Calculations with r2SCAN in VASP are used to identify the pressure that brings the lattice parameter a of In6Se7 (P2_1/m) to 9.53 Å, within 0.01 Å. Only the settings 0, 1, 2 and 3 GPa are accessible to calculation.

The first run, at 1 GPa, gives 9.46 Å.

It is known that pressure usually shortens the lattice parameters. As the value at this stage is too low, the search proceeds to 0 GPa, which gives 9.53 Å. The target is thereby reached within the tolerance, and the search closes after two runs.